The aim here is to find the thickness of a film with (11-20) faces that gives ZnCd3Se4 (P3m1) an electron affinity of 3.6 eV, within 0.1 eV. I ran the calculations with PBEsol in VASP. The settings are limited to 4.2, 6.3, 8.4 and 10.5 Å, so any run has to use one of them.

At 8.4 Å, the first run gave 4.2 eV.

The value is too high, and one run alone does not show the direction. A second run at 10.5 Å gave 4.3 eV.

The last step went the wrong way, so I tried 6.3 Å, on the other side. It gave 4.0 eV.

That moved toward the target without reaching it. I continued to 4.2 Å and got 3.7 eV.

Since this lies within the tolerance, no further runs were needed. The search took four runs in total.